# Which of the crystals of three elements has the effective electron mass we want

The goal: among 10 crystals of three elements, find an effective electron mass of 0.52 mₑ. Within 0.05 mₑ is fine. The effective electron mass comes from PBEsol, run in the unnamed plane-wave code, candidate by candidate.

Earlier calculations gave the minimum direct gap for every candidate. The table lists them.

| candidate | minimum direct gap (eV) |
|---|---|
| AlBN2 (P3m1) | 4.24 |
| Ga2In3P5 (Imm2) | 0.85 |
| MgZn4O5 (I-4) | 1.12 |
| Al4SnO8 (C2/m) | 3.59 |
| InBN2 (Cm) | 0.87 |
| CaSeO4 (Cmcm) | 4.18 |
| Ba2CaAs2 (Cmc2_1) | 0.84 |
| TiZnN2 (P3m1) | 1.38 |
| AlI3O9 (P6_3) | 3.23 |
| VCu3S4 (P-43m) | 1.41 |

We look at earlier results for crystals of three elements. Those with a larger minimum direct gap mostly show a larger effective electron mass. So we choose with that in mind.

Start with MgZn4O5. It comes out at 0.19 mₑ.

Below target. Next is VCu3S4, whose minimum direct gap is larger, at 1.41 eV. We get 1.66 mₑ.

Draw a straight line through the last two results. Target at a minimum direct gap of about 1.19 eV. So we take TiZnN2, whose minimum direct gap is 1.38 eV. That gives 1.49 mₑ.

That was three runs in total. Put the results next to the search rule and we get a window for the minimum direct gap, from 1.12 eV to 1.38 eV. None of the untried crystals fits in that window. The nearest value we saw was for MgZn4O5: 0.19 mₑ.